## Selecting the pressure for a given density in BaAlGeH (P3m1)

For BaAlGeH (P3m1), the pressure is to be found at which the density equals 4.797 g/cm³ within 0.030 g/cm³. To this end, a series of calculations is performed in GPAW 26.7.0 with MS2. Runs were possible at 0, 2, 4 and 8 GPa only, and the discussion below is confined to these settings.

A first run is made at 0 GPa, yielding 4.628 g/cm³. At 4 GPa, the calculation gives 4.983 g/cm³. This setting was selected because the preceding value was too low and because pressure raises the density. A straight line through the last two results reaches the target at about 1.9 GPa. The nearest available setting is 2 GPa, which gives 4.814 g/cm³. The deviation from the target is within the tolerance. The search is accordingly complete after three runs.

For reference, the following table lists every run in the sequence in which it was performed.

| pressure (GPa) | density (g/cm³) |
|---|---|
| 0 | 4.628 |
| 4 | 4.983 |
| 2 | 4.814 |